Which of 14 crystals that contain chromium has a maximum zone-centre phonon frequency without LO shift of 586.3 cm⁻¹, within 30.0 cm⁻¹? The maximum zone-centre phonon frequency without LO shift is calculated for one candidate at a time, with SevenNet-0 in SevenNet.

For each candidate, the mean nearest-neighbour distance was calculated earlier. These values appear below.

| candidate | mean nearest-neighbour distance (Å) |
|---|---|
| Ti4CrFe2Ir (R3m) | 2.55 |
| VCr2N3 (P-6m2) | 2.05 |
| ZrHfCr2W2 (Imm2) | 2.74 |
| Hf3Nb3CrN7 (Cm) | 2.13 |
| Nb2CrCN2 (Imm2) | 2.12 |
| LaCrO3 (P6_3/mmc) | 2.09 |
| KCrAs2O7 (C2) | 1.83 |
| LaCrPO (P4/nmm) | 2.43 |
| V3Cr (Fm-3m) | 2.56 |
| Ta5CrSi3C3 (Cm) | 2.26 |
| LuCrO3 (R-3c) | 2.02 |
| CrMoO6 (P4mm) | 1.72 |
| CrMoSe2C2 (P2/m) | 2.12 |
| CrPt3 (Cu3Au type) | 2.77 |

The search was guided by earlier results for crystals that contain chromium. In these, the maximum zone-centre phonon frequency without LO shift is mostly lower where the mean nearest-neighbour distance is larger. The first calculation, for ZrHfCr2W2, gives 198.2 cm⁻¹. The value is too low. The search moves to a smaller mean nearest-neighbour distance. LaCrPO, with 2.43 Å, gives 413.6 cm⁻¹. A straight line through the two latest results points to a mean nearest-neighbour distance near 2.18 Å. Hf3Nb3CrN7 has a mean nearest-neighbour distance of 2.13 Å, the closest among those left. The result is 596.6 cm⁻¹. This crystal is the one sought. The search needed three runs in total.